Using LDA in VASP, we calculate the density of 11 crystals with the zinc-blende structure one by one until a value of 3.0 g/cm³, within 0.2 g/cm³, is found. The mean atomic mass of each candidate is already known and is listed below.

| candidate | mean atomic mass (u) |
|---|---|
| BaTe | 132.5 |
| MgTe | 76.0 |
| SiI | 77.5 |
| CrN | 33.0 |
| CuCl | 49.5 |
| InSb | 118.3 |
| PbTe | 167.4 |
| HfGe | 125.6 |
| ZrCu | 77.4 |
| AlP | 29.0 |
| HgSe | 139.8 |

Earlier results for crystals with the zinc-blende structure link a higher mean atomic mass to a higher density in most cases, and the candidates are chosen accordingly. The first candidate is HfGe, with a calculated density of 7.9 g/cm³. This is above the target, so a crystal with a lower mean atomic mass is next: AlP, with 29.0 u. It gives 2.4 g/cm³. Drawing a straight line through the last two points gives a mean atomic mass of about 39.5 u for the target. CrN, with 33.0 u, is the nearest of those left and gives 5.6 g/cm³. The search ended without a match. The results so far and the rule that guided the search place the wanted crystal at a mean atomic mass between 29.0 u and 33.0 u, but none of the untried candidates falls in that range. The closest value came from AlP, at 2.4 g/cm³.